## Determination of the pressure that yields a prescribed density in Al7NiPt2Ru4 (P4mm)

At which pressure does the density of Al7NiPt2Ru4 (P4mm) come to 9.60 g/cm³, within 0.02 g/cm³? This is determined below with r2SCAN in VASP 6.6.1. The settings considered here are restricted to 0, 4, 8 and 12 GPa.

The first run, at 0 GPa, yields 9.27 g/cm³. It is known that pressure raises the density. With the current value too low, the calculation was therefore repeated at 8 GPa, which yielded 9.60 g/cm³. This lies within the tolerance, and the search was concluded after two runs.